This memo covers a search through 14 crystals that contain gallium for a maximum zone-centre phonon frequency without LO shift of 252.62 cm⁻¹, with a tolerance of 20.00 cm⁻¹. I run MACE-MPA-0 calculations in MACE 0.3.16 on one candidate at a time. For each candidate, the volume per atom is known from earlier calculations:

| candidate | structure | volume per atom (Å³) |
|---|---|---|
| LaYGa2O6 | Fm-3m | 11.672 |
| Mg2Al2GaInO8 | Pm | 10.987 |
| GaBSbP | Pmm2 | 18.852 |
| Ga3SbAs4 | P3m1 | 26.055 |
| LaLuGa2O6 | P4/mmm | 11.475 |
| Ga2Ni3Sb2 | C2/m | 17.244 |
| ScGa4BN6 | P3m1 | 11.167 |
| YScGaN3 | P3m1 | 11.895 |
| LuGa3O6 | R3 | 10.839 |
| Ga3AuAs2Se2 | P-4m2 | 24.759 |
| Ga2In5Sb7 | R3m | 34.311 |
| LuGaPb | Imma | 25.259 |
| Al2GaCo3 | P4/mmm | 11.701 |
| GaP | wurtzite | 20.991 |

Earlier results for crystals that contain gallium show that those with a larger volume per atom mostly have a lower maximum zone-centre phonon frequency without LO shift. This relation guides the choice among the candidates.

1. For LuGaPb, the first candidate, I get 202.24 cm⁻¹.
2. Since the result is below the target, I picked a crystal with a smaller volume per atom: GaP, at 20.991 Å³. It gives 348.51 cm⁻¹.
3. The straight line through the last two results meets the target near a volume per atom of 23.789 Å³, so I ran Ga3AuAs2Se2, whose volume per atom of 24.759 Å³ is the closest left. It gives 244.72 cm⁻¹.

The result meets the target value 252.62 cm⁻¹, so this is the crystal I was looking for.